Identification of a crystal with a prescribed elastic constant C44 among crystals of space group P312

Among 9 crystals of space group P312, a crystal with an elastic constant C44 of 165.3 GPa within 6.0 GPa is sought. The candidates are calculated one after another with PET-OMat-S in UPET.

As a starting point, the formation energy of each candidate, as determined in earlier calculations, is shown below.

| candidate | formation energy (eV/atom) |
|---|---|
| TiAl10W | −0.18 |
| ZrMoN2 | −0.92 |
| TaNbAl10 | −0.20 |
| TaMnAl10 | −0.14 |
| Li2FeP2Te6 | −0.21 |
| NbAl10W | −0.19 |
| Al10NiW | −0.11 |
| TiMoN2 | −1.01 |
| HfMoN2 | −0.96 |

Earlier results indicate that, within crystals of space group P312, the elastic constant C44 mostly falls as the formation energy rises: those with a higher formation energy have a lower elastic constant C44. The search was directed on this basis.

The search is begun with Li2FeP2Te6, giving 5.5 GPa. To raise the result, a crystal with a lower formation energy is selected: TiMoN2 (−1.01 eV/atom). Its calculation yields 212.7 GPa. A straight-line estimate through the latest two results gives a formation energy of about −0.83 eV/atom. Of the candidates not yet calculated, ZrMoN2 lies nearest, at −0.92 eV/atom, and yields 164.6 GPa. This crystal is therefore the one that was sought, and the search was concluded after three runs.